This search looked for the pressure at which KInP2S7 (C2) had a band gap of 1.962 eV, within 0.005 eV. All runs used PBEsol in the unnamed code. The available settings were 0, 0.5, 1 and 2 GPa, and no runs were made at other values.

We started at 0 GPa, which gave 2.055 eV. The first result, obtained at the end of the available range, was too high. Only one direction was left to search, and 0.5 GPa was tried next. It gave 2.046 eV.

Since the last step had not gone far enough, the next run was at 1 GPa. The result was 2.020 eV. A straight line through the last two runs reached the target at about 2.12 GPa. The nearest available setting was 2 GPa, which gave 1.960 eV. This was close enough to the target, and we stopped the search at that point.

The table below lists all runs described above, in the order in which they were made.

| pressure (GPa) | band gap (eV) |
|---|---|
| 0 | 2.055 |
| 0.5 | 2.046 |
| 1 | 2.020 |
| 2 | 1.960 |